## Search over biaxial strain in the (0001) plane for a target density in W4SeS7 (R3m)

Calculations with LDA in VASP determine at which biaxial strain in the (0001) plane the density of W4SeS7 (R3m) comes to 8.27 g/cm³ within 0.01 g/cm³. The available settings are limited to -1, -0.5, 0, +0.5 and +1 %.

The search begins at 0 %, which gives 8.21 g/cm³. So far the result is too low. From physics, stretching a crystal usually lowers its density. This points to −0.5 %, and the run gives 8.27 g/cm³. The search therefore ends after two runs, since the result falls within the tolerance.